Target for this search: a lattice parameter a of 6.679 Å for CaBr2 (rutile), within 0.010 Å, set by choosing the pressure. The runs are done with PBE in SIESTA 5.4.2. We can run the calculations at 0, 1, 2 and 3 GPa, and at no other settings.

A first run at 0 GPa comes out at 6.830 Å. So far the result is too high. It is known that pressure usually shortens the lattice parameters. Following this, the search moves to 1 GPa and obtains 6.745 Å. Next, 2 GPa is chosen as the setting nearest to 1.8 GPa, where a straight line through the last two runs meets the target. It gives 6.675 Å. That is close enough to 6.679 Å, and the search stops after three runs.